Exercise: screening crystals of space group Cm by effective hole mass

The task is to find, among 12 crystals of space group Cm, one whose effective hole mass is 0.534 mₑ to within 0.030 mₑ. Each candidate is calculated in turn with PBE in VASP.

The table below lists the band gap for each candidate, taken from earlier calculations.

| candidate | band gap (eV) |
|---|---|
| Al6Ga2SbP7 | 0.6 |
| CaSiGe2S5 | 0.5 |
| Mg6SbAs3 | 0.6 |
| MgZnCd6Se5S3 | 0.8 |
| Al3GaB2As4P2 | 0.3 |
| SrCaSnPbO6 | 0.9 |
| Sc3Zn2InO8 | 2.2 |
| AlGaSbP | 0.5 |
| Al8In2As5P5 | 1.2 |
| ZnCdHgS3 | 0.6 |
| Ge6SnTe6Se | 0.5 |
| Y3AlInN5 | 1.8 |

We can be guided by a trend seen before in crystals of space group Cm: those with a larger band gap mostly have a larger effective hole mass.

Our first choice is ZnCdHgS3, which gives 0.216 mₑ. Too low. We therefore choose SrCaSnPbO6, whose band gap is larger (0.9 eV), and find 1.837 mₑ. Too high. We therefore choose MgZnCd6Se5S3, whose band gap is smaller (0.8 eV), and find 0.309 mₑ. The last step is to compare the remaining candidates with the range the search now calls for. By the search rule and the results so far, a band gap between 0.8 eV and 0.9 eV is needed to reach 0.534 mₑ. None of the untried candidates has one. With three runs made in total, the search ends, and the closest result belongs to MgZnCd6Se5S3, with 0.309 mₑ.